### Worked example: which pressure yields the wanted change in volume per atom for H9C14NO (P2_1/c)

The change in volume per atom of H9C14NO (P2_1/c) depends on the pressure. We look for the pressure at which it equals −13.0 %, within 0.5 %. All runs use r2SCAN+D4 in the unnamed plane-wave code. Only the settings 1.5, 3, 4.5 and 6 GPa are available for the calculations.

Start with a run at 1.5 GPa. This gives −8.1 %.

The first setting lies at the end of the range. Its value is too high. So the search continues on the one side that is left, with 3 GPa. This gives −12.8 %. The result agrees with the target −13.0 % within the tolerance. We stop after two runs.